We sought, among 13 crystals of three elements, a crystal with a formation energy of -0.5793 eV/atom, within 0.0400 eV/atom. The formation energy was calculated for one candidate at a time with PBEsol in Quantum ESPRESSO 7.5.

The mean nearest-neighbour distance of each candidate, as known from earlier calculations, is listed in the table below.

| candidate | structure | mean nearest-neighbour distance (Å) |
|---|---|---|
| ZnPbTe2 | P3m1 | 2.800 |
| Au10SbAs | R32 | 2.876 |
| TiAlCu | P3m1 | 2.648 |
| Cr2SeO | R-3m | 2.320 |
| AlBiS3 | R3c | 2.461 |
| TaGaPt | half-Heusler | 2.595 |
| SrFe2As2 | I4/mmm | 2.472 |
| FeCoNi2 | Heusler | 2.410 |
| Zn4S3O | P3m1 | 2.182 |
| Li4Zr3Ti | I4mm | 2.968 |
| TaNb2P3 | P-6m2 | 2.521 |
| In3SbAs2 | P3m1 | 2.663 |
| NiRuSn8 | I-4c2 | 2.704 |

Earlier results for crystals of three elements show that those with a larger mean nearest-neighbour distance mostly have a higher formation energy, and this trend was used to guide the choice of candidates. We began with AlBiS3, obtaining a formation energy of -0.6929 eV/atom. This is too low, so a crystal with a larger mean nearest-neighbour distance was chosen next: TaNb2P3, with a mean nearest-neighbour distance of 2.521 Å. It gives -1.0739 eV/atom. The result for TaNb2P3 moved away from the target, contrary to the rule of thumb, so the mean nearest-neighbour distance is evidently not the only factor. Since the result is too low, a candidate with a larger mean nearest-neighbour distance was selected, namely ZnPbTe2 (2.800 Å), which gives -0.2342 eV/atom. From the last two results, a linear estimate gives a mean nearest-neighbour distance of approximately 2.685 Å. Among the candidates not yet calculated, NiRuSn8 (2.704 Å) is nearest, and its value is -0.1443 eV/atom. For NiRuSn8, the value departs from the target instead of approaching it. The mean nearest-neighbour distance alone therefore does not account for the trend. As the result exceeds the target, we turned to TaGaPt, whose mean nearest-neighbour distance is smaller (2.595 Å). The calculated value is -0.5812 eV/atom. This crystal meets the requirement, and no further candidates were examined.